## Search over biaxial strain in the (0001) plane for a target volume per atom in AlAgO2 (P6_3/mmc)

For AlAgO2 (P6_3/mmc), runs with CHGNet 0.3.0 in the chgnet package search for the biaxial strain in the (0001) plane that brings the volume per atom to 11.60 Å³, within 0.01 Å³. Runs are possible only at 0, +0.5, +1 and +1.5 %.

With +0.5 % as the starting point, the value is 11.50 Å³. The value so far is too low. Since stretching a crystal usually gives it more volume, the next run moves to +1.5 %, which gives 11.70 Å³.

By a linear estimate, the target lies at about +1.00 %. Running at the nearest setting, +1 %, yields 11.60 Å³. The target of 11.60 Å³ is met within the tolerance, and the search is complete after three runs.